**Finding the strain along [111] under uniaxial stress that gives Ge (diamond) its wanted minimum direct gap**

Which strain along [111] under uniaxial stress gives Ge (diamond) a minimum direct gap of 0.300 eV, within 0.030 eV, is the question here, and calculations with HSE03 in the unnamed code settle it. Before these calculations, the crystal structures had been relaxed with r2SCAN. Runs are available at 0, +1, +2 and +3 % and at no other settings.

The search starts at 0 %, where the result is 0.618 eV. With the first run at the edge of the range and its value too high, every remaining candidate lies on one side. The search turns to +1 % and obtains 0.508 eV. The two most recent runs define a straight line that meets the target at about +2.9 %. The run at +3 %, the nearest available setting, gives 0.239 eV. Between +1 % and +3 % the result crosses the target, so we run +2 % next. It yields 0.384 eV. Neither +2 % nor +3 % brings the result within the tolerance, although the target of 0.300 eV lies between their values. The search therefore reports +3 % as the closest, with 0.239 eV, and estimates from a straight line between the two that the target lies at about +2.6 %.